**Finding the pressure at which H3CF (P2_1/c) reaches a target lattice parameter b**

The lattice parameter b of H3CF (P2_1/c) should come to 6.70 Å, within 0.04 Å. Calculations in UPET with PET-OMAD-S+D3(BJ) show at which pressure this happens. Runs are possible only at 0, 0.5, 1 and 1.5 GPa.

We start at 0 GPa and get 7.53 Å. The current result is too high. It is known that pressure usually shortens the lattice parameters. This points to 0.5 GPa, which gives 7.20 Å. The change points the right way but falls short. We continue to 1 GPa and get 6.98 Å. The linear estimate from the last two runs is about 1.64 GPa. We run at 1.5 GPa, the closest available setting, and get 6.73 Å. This lies within the tolerance, so the search ends after four runs.